This section seeks the share of S replaced by Te at which Pb2SeS (Cm) attains a lattice parameter a of 17.6542 Å, to within 0.0400 Å, using PBE as implemented in CP2K. Calculations are available only at 0, 33.3, 66.7 and 100 %, so the answer can be given only in terms of these settings.

A first calculation at 33.3 % gives a value of 17.4147 Å.

Since the result is too low and the direction of change is not yet known, a second run is carried out at 100 %, which yields 17.8246 Å.

The last two runs, joined by a straight line, suggest that the target lies at about 72 %. The next run therefore uses 66.7 %, the nearest setting available, and gives 17.6328 Å.

With this value inside the tolerance, the search is complete, having taken three runs in total.